We want the pressure at which W4Si7Ge (Amm2) has a density of 10.37 g/cm³, give or take 0.02 g/cm³. I used r2SCAN in the unnamed plane-wave code to find it. I can only run it at 0, 2, 4 and 8 GPa.

Starting at 0 GPa, I got 10.21 g/cm³. The current value is too low. The relevant fact here is that pressure raises the density. Following it, the next setting is 4 GPa. That run gives 10.38 g/cm³. That result meets the target within the tolerance. No further runs are needed. For exactly 10.37 g/cm³, interpolation between the runs gives about 3.76 GPa.